This search runs through 12 single layers, one PBE0@PBE calculation in GPAW at a time, until an ionisation energy of 6.20 eV, within 0.07 eV, turns up. The structures come from an earlier relaxation with PBEsol. The table below shows the band gap of every candidate, taken from earlier calculations.

```
candidate	band gap (eV)
SnS2	3.1
WMoO4	2.6
WMoSe4	2.8
WS2	3.1
NaInI4	3.1
PtSnSe4	2.2
HfSe2	1.9
SiP	3.2
SnSe2	2.1
BaSrI2F2	6.3
InI3	3.5
SnO2	5.1
```

Among single layers, a larger band gap mostly goes with a higher ionisation energy, according to earlier results. The search uses this to pick its next candidate. NaInI4 goes first, with an ionisation energy of 7.31 eV. That is too high, so we pick a crystal with a smaller band gap: SnSe2, with 2.1 eV. It gives 6.79 eV. To bring the value down, we try HfSe2, with a band gap of 1.9 eV, which is smaller. It returns 6.21 eV. This is the crystal the search is after, found after three runs.